Using PBE+D3(BJ) in CP2K, we calculated the minimum direct gap of one candidate at a time, looking among 12 crystals that contain lutetium for a value of 5.61 eV within 0.20 eV. The table below lists the mean nearest-neighbour distance of each candidate, taken from earlier calculations.

\begin{tabular}{lr}
\hline
candidate & mean nearest-neighbour distance (Å) \\
\hline
LaLuO3 (P3m1) & 2.287 \\
KLuSn2O6 (P4/mmm) & 2.185 \\
LuBiS2O (P4/nmm) & 2.462 \\
LuAl2GaO6 (R3) & 1.936 \\
LuCuSeS (I4\_1md) & 2.467 \\
LuAgSeS (I4\_1md) & 2.675 \\
LuBO3 (R-3c) & 1.560 \\
RbLuSe2 (R-3m) & 2.969 \\
Lu2AlGaO6 (C2/m) & 1.988 \\
CsLuS2O8 (C2/m) & 1.696 \\
LuAgNF (R3m) & 2.308 \\
LuAgPF (R3m) & 2.453 \\
\hline
\end{tabular}

For crystals that contain lutetium, earlier results indicated that a larger mean nearest-neighbour distance mostly went with a smaller minimum direct gap. We used this to choose among the candidates.

Starting with Lu2AlGaO6, we found a minimum direct gap of 3.52 eV.

The value lay below the target, so the search moved to a smaller mean nearest-neighbour distance. For LuBO3, with 1.560 Å, the calculation gave 5.55 eV.

With the value inside the tolerance around the target of 5.61 eV, this crystal was the answer, found after two runs.